Calculations with LDA in the unnamed code determine at which uniaxial strain along x the shortest interatomic distance of AlN (wurtzite) comes to 1.867 Å within 0.001 Å. The available settings are limited to -2.4, -1.8, -1.2, -0.6 and 0 %.

A first run at 0 % gives a value of 1.876 Å. So far the result is too high. From physics, stretching a crystal usually moves its atoms apart. This points to −0.6 %, and the run gives 1.872 Å. A straight line through the last two runs reaches the target at about −1.35 %. The nearest available setting is −1.2 %, which gives 1.867 Å. This value is within the tolerance, which ends the search.

The following table collects every run from this section, in the order of execution.

| strain (%) | shortest distance (Å) |
|---|---|
| 0 | 1.876 |
| −0.6 | 1.872 |
| −1.2 | 1.867 |